**Locating a target longitudinal speed of sound among crystals that contain selenium**

Which of 10 crystals that contain selenium has a longitudinal speed of sound of 3.5 km/s, within 0.1 km/s, is determined with PET-OMAD-S in UPET 0.3.1, the longitudinal speed of sound being calculated for one candidate at a time. Known values of the mean atomic mass are given for all candidates in the following table.

```
candidate          mean atomic mass (u)
Cu2HgPbSeS3 (P1)                  88.75
Zn6Te4SeS (C222)                  84.48
InAgTeSe (P1)                    107.32
ScAlGaInSe6 (R3)                  73.03
MgZnSeS (P3m1)                    50.18
NaYSe2 (R-3m)                     67.46
Zn3Hg2SeS4 (R3m)                  80.45
Zn4SeO3 (P-43m)                   48.56
Zn4Te2SeS (P3m1)                  78.47
GeSn3Se2S6 (C2/m)                 64.92
```

It is known from earlier results for crystals that contain selenium that the longitudinal speed of sound is mostly lower when the mean atomic mass is higher. The search is directed accordingly.

1. For Zn4Te2SeS, taken first, the longitudinal speed of sound is found to be 4.1 km/s.
2. The result exceeds the target, and a candidate with a higher mean atomic mass is therefore chosen, namely InAgTeSe (107.32 u). It yields 3.5 km/s.

The crystal sought is thus found after two runs.